Searching crystals with the zinc-blende structure for a given minimum direct gap

The goal is to find, among 10 crystals with the zinc-blende structure, a crystal whose minimum direct gap is 5.81 eV to within 0.20 eV. The minimum direct gap was computed with G0W0@LDA in ABINIT, candidate by candidate. The structures themselves come from an earlier relaxation with PBE, not with the method used here.

These are the candidates, along with their mean atomic mass, which is already known:

| candidate | mean atomic mass (u) |
|---|---|
| BaS | 85 |
| ZnSe | 72 |
| ZnS | 49 |
| CdSe | 96 |
| MgS | 28 |
| MgTe | 76 |
| ZnTe | 96 |
| LiCl | 21 |
| SiGe | 50 |
| AlAs | 51 |

For crystals with the zinc-blende structure, earlier results suggest that those with a higher mean atomic mass mostly have a smaller minimum direct gap. That helps narrow down which candidate to try. First up: ZnSe, with a minimum direct gap of 1.81 eV. The value falls short, so the search moves to a lower mean atomic mass. MgS, with 28 u, comes out at 5.01 eV. That's below the target. Next is LiCl, whose mean atomic mass is lower at 21 u, and it gives 8.82 eV. After three runs, I have to report that the search came up empty. The results and the search rule both point to a mean atomic mass somewhere between 21 u and 28 u, and there's no untried candidate in that interval. MgS's value of 5.01 eV was the nearest we got.